**Strain along [111] under uniaxial stress required for a target Drude plasma energy in Cu (fcc)**

Goal: a Drude plasma energy of 9.111 eV for Cu (fcc), within 0.004 eV, set by strain along [111] under uniaxial stress. All runs are PBE calculations in SIESTA. The answer must come from runs at 0, +1, +2 and +3 %, since these are the only settings that can be computed.

A first calculation at +3 % yields 9.023 eV. The opening run at the end of the available range fell short of the target. With one side excluded, +2 % is tried next. It gives 9.050 eV.

From a straight line through the last two points, the target lies near −0.3 %. At 0 %, the nearest setting, the result is 9.109 eV. The target is met within the tolerance, which ends the search.

The following table summarizes each run in the sequence in which it was carried out.

```json
[
  {"strain (%)": 3, "Drude plasma energy (eV)": 9.023},
  {"strain (%)": 2, "Drude plasma energy (eV)": 9.050},
  {"strain (%)": 0, "Drude plasma energy (eV)": 9.109}
]
```